We seek, among 10 crystals of space group P1, one whose effective hole mass is 2.7 mₑ within 0.1 mₑ, calculating the effective hole mass of one candidate at a time with r2SCAN in the unnamed code. For each candidate, the band gap is already available from earlier calculations:

```
candidate,band gap (eV)
ZnAg2GeTe2Se2,0.5
Al4Ga4SiGe3O20,4.0
Al5Ga2InSb4As4,0.3
MgGa2Te3Se,2.0
Mg2ZnCd2HgTe6,1.4
Pb2BiSb3S6O6,0.8
Cd2SiGeAsP3,1.4
CsK3Tl4O4,1.6
AlGaCu2SeS3,1.5
Ga2CuAgTe2SeS,0.7
```

Earlier results for crystals of space group P1 show that those with a larger band gap mostly have a larger effective hole mass. This guides the choice among the candidates.

For CsK3Tl4O4, the first candidate, the effective hole mass is 2.0 mₑ. The result falls short of the target. Next: MgGa2Te3Se, whose band gap is larger (2.0 eV). Result: 0.4 mₑ. Result for MgGa2Te3Se: further from the target, against expectation from band gap. The search continues nonetheless. Since the last result is too low, the next candidate has a larger band gap: Al4Ga4SiGe3O20, at 4.0 eV, giving 2.7 mₑ. This crystal is the one sought, and the search ends.